Finding a crystal with a given effective hole mass among crystals of four elements

The question here is which of 12 crystals of four elements has an effective hole mass of 1.40 mₑ, within 0.06 mₑ. The effective hole mass is calculated with PBEsol in the unnamed plane-wave code, one candidate at a time. Earlier calculations provide the band gap for all candidates. They are collected here.

```
candidate,band gap (eV)
Mg4CdSe2S3 (R3m),2.06
Pb4TeSe2S (P4mm),0.32
K2AgSbCl6 (Fm-3m),1.08
MgCd5Te4Se2 (P3m1),0.43
Zn2AlAgS4 (I-42m),1.82
Ti2GeSnO8 (Immm),1.54
ZnCdTeSe (R3m),0.65
Mg3ZrHf2O9 (P4/mmm),0.75
Zn3CdSn2O8 (Pm),0.71
Ti4PdPt3Ge4 (P-43m),0.87
Si2GeSnO8 (Pm),2.30
MgTiTa2O8 (P2),2.81
```

In earlier results for crystals of four elements, the effective hole mass was mostly larger when the band gap was larger. The next candidate is chosen with this in mind.

Starting with K2AgSbCl6, we obtain 0.35 mₑ. The value lies below the target. The next candidate, Si2GeSnO8, has a larger band gap of 2.30 eV and yields 1.40 mₑ. That matches the target of 1.40 mₑ, so this crystal is the one sought.